For SiO2 (P6_3/mmc), the pressure was sought at which the calculated minimum direct gap equals 6.5 eV within 0.1 eV. All runs used PBE in SIESTA 5.4.2. Runs are restricted to 0, 2, 4 and 6 GPa.

The first run, at 2 GPa, gives 6.3 eV.
One value that is too low does not indicate how the setting should change, so 0 GPa is tried next and gives 6.1 eV.
A straight line through the last two runs reaches the target at about 4.0 GPa. The nearest available setting is 4 GPa, which gives 6.5 eV.
Since this is within the tolerance, no further runs are needed, and the search is complete after three runs.